Calculations with r2SCAN+D3(BJ) in the unnamed plane-wave code are used to find the biaxial strain in the (001) plane at which the in-plane stress of In4Se3S3 (P2/m) equals -2.28 GPa within 0.40 GPa. The choice is limited to -3, -1.5, +1.5 and +3 %, since calculations are possible at these settings and at no others.

Starting at +1.5 %, the result is 1.96 GPa.

It is known that more stretching needs more tensile stress. Because the current value is too high, the next run used -3 % and obtained -4.55 GPa.

Drawing a straight line through the last two results puts the target near -1.4 %. The run at -1.5 %, the nearest setting, gives -2.16 GPa.

That meets the target: at -1.5 %, the result is -2.16 GPa, after three runs.